### Biaxial strain in the (0001) plane as a control on the mean nearest-neighbour distance of Zn2TeS (R3m)

The task: find the biaxial strain in the (0001) plane at which Zn2TeS (R3m) has a mean nearest-neighbour distance of 2.4363 Å, within 0.0009 Å. We calculate with Stillinger-Weber in LAMMPS 22 Jul 2025. Runs are available at -1.6, -0.8, 0, +0.8 and +1.6 % and at no other setting, so the answer must be one of these.

Our first setting is 0 %. It gives 2.4401 Å. The last value is too high, and stretching a crystal usually moves its atoms apart. So we step to -0.8 %, where the calculation returns 2.4358 Å. This result meets the target within the tolerance, and the search ends. If we interpolate between the runs, exactly 2.4363 Å lies at about -0.707 %.